The task is to find the pressure at which TiMoSnC (Pmm2) has a lattice parameter b of 3.066 Å, within 0.008 Å. I use PBEsol in VASP for the calculations. For this exercise, runs are possible at 0, 1.5, 3 and 6 GPa only.

At 0 GPa, the first result is 3.088 Å.

With the value too high, I look at what we know: pressure usually shortens the lattice parameters. This points me to 1.5 GPa, and that run gives 3.050 Å. The search ends without a match. The target of 3.066 Å lies between the results for 0 GPa and 1.5 GPa, which are neighbours, yet both miss the tolerance. I report 1.5 GPa as the closest, with 3.050 Å. Interpolating linearly between the two gives about 0.9 GPa.